**Finding the biaxial strain in the (0001) plane that gives HfMo2N3 (P-6m2) the wanted volume per atom**

The goal is a volume per atom of 10.256 Å³ for HfMo2N3 (P-6m2), within 0.040 Å³. We change the biaxial strain in the (0001) plane and calculate the volume per atom with r2SCAN, using VASP. Only the settings -2.4, -1.2, 0, +1.2 and +2.4 % can be used for the runs.

Run 1 is at +1.2 %. We get 10.785 Å³. The current value is too high. Because stretching a crystal usually gives it more volume, the next setting is 0 %. This run gives 10.606 Å³. A straight line through the last two points crosses the target near -2.3 %. The closest setting we can run is -2.4 %. It gives 10.245 Å³. We are close enough to 10.256 Å³ now, so we stop. In total we made three runs.